In this section I try to find which of 15 films that contain magnesium has a surface energy of 1.513 J/m² to within 0.040 J/m², calculating the surface energy of one candidate after another with SevenNet-l3i5+D3(BJ) in SevenNet. The mean nearest-neighbour distance of each candidate is already known from earlier calculations and is listed in the table below.

```
candidate,crystal structure,film,mean nearest-neighbour distance (Å)
MgZn2O3(010),Imm2,19.6 Å,1.959
MgZnF4(100),Cmmm,6.7 Å,1.978
Mg5TeS4(100),I-4m2,6.2 Å,2.430
MgTiO3(001),C2/m,6.4 Å,1.914
MgCdSeS(11-20),R3m,4.2 Å,2.445
Mg4TeSe3(010),Cm,8.6 Å,2.547
MgHfTiO5(100),C2/m,10.0 Å,1.915
MgPbO2(100),P4/nmm,4.8 Å,2.059
Mg2SeS(11-20),R3m,4.1 Å,2.407
MgTi2O5(001),Cmcm,14.8 Å,1.864
MgTe(110),zinc blende,6.9 Å,2.739
MgO(001),rock salt,8.3 Å,2.100
Mg3Se2S(100),I-4m2,8.3 Å,2.468
MgZn3O4(010),Cm,4.9 Å,1.921
MgSiO3(11-20),R3c,4.8 Å,1.785
```

Since earlier results for films that contain magnesium show that a larger mean nearest-neighbour distance generally comes with a lower surface energy, this was used as a guide in the search. The first calculation was done for MgO(001), and the result is 1.335 J/m². As this is too low, a crystal with a smaller mean nearest-neighbour distance was needed, so MgZn2O3(010) (mean nearest-neighbour distance of 1.959 Å) came next and gave 1.212 J/m². This does not fit the rule of thumb, since the result for MgZn2O3(010) is further from the target, which means that more than the mean nearest-neighbour distance is involved, and the search continues. Since the result is too low, I chose a crystal with a smaller mean nearest-neighbour distance next, namely MgSiO3(11-20) (1.785 Å), and it gives 1.498 J/m². This meets the target of 1.513 J/m² within the tolerance, so the search ends with this crystal after three runs.